Calculations with PBE+D3(BJ), run in VASP, are used to find the biaxial strain in the (100) plane at which TaW3S8 (Cm) has a strain normal to the plane of 0.611 % to within 0.090 %. The choice of setting is confined to -2, -1, +1 and +2 %.

The search starts at -1 %, which gives 0.411 %. -2 % is chosen next because the value is too low and a crystal that is stretched in a plane usually gets thinner across it. It gives 0.845 %. Between -2 % and -1 % the result crosses 0.611 %, but no available setting gets close enough. The nearer of the two is -1 % (0.411 %). A straight-line estimate places the target at about -1.5 %.